We seek the biaxial strain in the (100) plane for which the calculated in-plane stress of RbYCdN2 (P222) equals −2.43 GPa within 0.20 GPa. All runs use PET-OMAD-S in UPET. Calculations are available only at the following settings: -2.4, -1.2, +1.2 and +2.4 %.

Starting at +2.4 %, the calculation gives 2.06 GPa. Result so far: too high. Physical basis for the next step: more stretching needs more tensile stress. Next setting: −1.2 %, giving −1.21 GPa. A straight line through the last two points puts the target near −2.5 %. We run at −2.4 %, the nearest available setting, and obtain −2.52 GPa. Since this value is within the tolerance, no further run is needed. In total, the search took three runs.

All runs described above are collected in the following table in the order of execution.

| strain (%) | in-plane stress (GPa) |
|---|---|
| 2.4 | 2.06 |
| −1.2 | −1.21 |
| −2.4 | −2.52 |